I searched for the pressure that gives ScAuGe (P6_3mc) a lattice parameter a of 4.234 Å, accepting a deviation of 0.004 Å. All runs used PBEsol with the unnamed plane-wave code. Calculations can only be run at the following settings: 0, 2.5, 5 and 10 GPa.

At 0 GPa, the calculation gives 4.310 Å.

At this point the result is too high. It is known that pressure usually shortens the lattice parameters, so the search moves to 2.5 GPa. This gives 4.288 Å.

Drawing a straight line through the two most recent points puts the target near 8.6 GPa, so the next run is at 10 GPa, the closest setting available, and it yields 4.232 Å.

This lies within the tolerance, so the search ends here.

The table that follows lists each of the runs described above, in the order in which they were carried out.

| pressure (GPa) | a (Å) |
|---|---|
| 0 | 4.310 |
| 2.5 | 4.288 |
| 10 | 4.232 |